The aim here is to find the pressure at which SnSiO4 (C2) has a band gap of 2.06 eV, within 0.05 eV, using LDA calculations in GPAW 26.7.0. The permitted settings are fixed at 0, 1.5, 3 and 6 GPa, and no other values can be requested.

Starting at 0 GPa gives a value of 2.98 eV. The first run used a setting at the end of the available range, and its result was too high. Only settings on one side therefore remain, and the next to try is 1.5 GPa, which gives 2.88 eV. This moves towards the target without reaching it. Continuing in the same direction, 6 GPa gives 2.05 eV. With this value inside the tolerance, the workflow finishes. An interpolation between the runs puts the exact target of 2.06 eV at roughly 5.95 GPa.